Among 8 crystals of four elements, I look for one with a mean nearest-neighbour distance of 1.926 Å, within 0.030 Å, calculating one candidate at a time with MACE-MPA-0 in MACE. I start from the known mean atomic mass of the candidates, listed here.

```
candidate           mean atomic mass (u)
Mg3CdTe3S (Pmm2)                   75.02
NbMoCN (P3m1)                      53.72
GdYV2O8 (I-4m2)                    39.67
CdHgPCl (P3m1)                     94.86
CaZnTeSe (P3m1)                    78.01
Sc2Ga2P3N (I4/mmm)                 42.04
Zn4SiSnO8 (P2/m)                   38.31
Hf2SiGeO8 (Cmmm)                   48.81
```

Earlier results for crystals of four elements show that those with a higher mean atomic mass mostly have a larger mean nearest-neighbour distance, and I use that to guide the choice. I start with Sc2Ga2P3N, which gives 2.307 Å. Too high, so I move to a lower mean atomic mass. Zn4SiSnO8 has 38.31 u and comes out at 1.939 Å. That is within the tolerance, so this is the crystal the search was for.